## Locating the biaxial strain in the (100) plane at which Ti2VC3 (Immm) attains a given mean nearest-neighbour distance

We sought the biaxial strain in the (100) plane at which the mean nearest-neighbour distance of Ti2VC3 (Immm) reaches 2.066 Å to within 0.002 Å, using GFN1-xTB calculations in tblite. Runs are available at -1, -0.5, 0, +0.5 and +1 % and at no other settings.

The search started at +0.5 %, where the value obtained was 2.088 Å. The value obtained so far was too high. Since stretching a crystal usually moves its atoms apart, the next run used 0 %, which gave 2.078 Å. The last two results, joined by a straight line, point to about -0.60 %. A calculation at the nearest available setting, -0.5 %, gave 2.067 Å. With this value inside the tolerance, the search was concluded.